Determination of the pressure at which VGe2Sb (P3m1) attains a target density

The pressure at which the density of VGe2Sb (P3m1) reaches 5.8 g/cm³, within 0.1 g/cm³, was sought by calculations at the rev-vdW-DF2 level with VASP 6.6.1. Calculations can be performed only at the following settings: 0, 2, 4 and 6 GPa.

The starting point was 4 GPa, for which 6.2 g/cm³ was found.

A value that is too high has been obtained up to this point. Since pressure raises the density, the setting 0 GPa is selected next, and the result is 5.8 g/cm³.

The tolerance is met, and the search is concluded with two runs in total.